Target: a mean nearest-neighbour distance of 2.7436 Å for Mo (bcc), tolerance 0.0010 Å. Variable: biaxial strain in the (001) plane. Calculations: MEAM in LAMMPS. Runs are available only at the following settings: 0, +0.8, +1.6 and +2.4 %.

The first run, at +2.4 %, gives 2.7537 Å. Stretching a crystal usually moves its atoms apart. With the value too high, this points to +1.6 % as the next setting. Result: 2.7443 Å. This satisfies the tolerance, so no further runs are needed. Total: two runs.